Control of mean nearest-neighbour distance in Co3Ni2Si10 (C2/m) by strain along [001] under uniaxial stress

We determine, with r2SCAN calculations in the unnamed code, the strain along [001] under uniaxial stress that brings the mean nearest-neighbour distance of Co3Ni2Si10 (C2/m) to 2.298 Å within 0.001 Å. Calculations are available only at -2, -1, 0, +1 and +2 %.

The first run, at −1 %, gives 2.278 Å. Given that stretching a crystal usually moves its atoms apart and that the present value is too low, the next run uses 0 %. Its result is 2.286 Å. This step was in the right direction but too short. Continuing to +2 % gives 2.298 Å. With this result inside the tolerance, the search is complete after three runs.

All runs from this section are summarized below in chronological order.

```
strain (%)  mean nearest-neighbour distance (Å)
−1                                        2.278
0                                         2.286
2                                         2.298
```